Which of 13 crystals that contain boron has an elastic constant C33 of 254.9 GPa, to within 10.0 GPa? We calculate the elastic constant C33 one candidate at a time with PET-OMat-S in UPET 0.3.1.

Here are the formation energies of the candidates, from calculations done before.

```
candidate         formation energy (eV/atom)
NbGe2B (R3m)                          0.1939
GaB5As3P3 (P3m1)                     −0.0931
InB6Sb7 (R3m)                         0.3855
LiInB2C2 (P-3m1)                      0.0094
GaIn2BBi4 (P3m1)                      0.3786
BN (wurtzite)                        −1.2448
Cr6SiSnB (P-6)                       −0.0150
In5BN6 (P31m)                        −0.0113
VBC (P-6m2)                          −0.1701
AlGa2BAs4 (R3m)                      −0.1404
GaBAsN (R3m)                         −0.2700
Li2InBS4 (I-4)                       −0.8603
Al2B3Sb5 (R3m)                        0.3358
```

Among crystals that contain boron, a higher formation energy has in earlier results mostly gone with a lower elastic constant C33, and we use this to pick the next candidate. For InB6Sb7, the first candidate, the elastic constant C33 is 84.2 GPa. This is too low, so we go to a crystal with a lower formation energy: In5BN6, whose formation energy is −0.0113 eV/atom. It gives 252.2 GPa. This is the crystal we were after, which ends the search after two runs.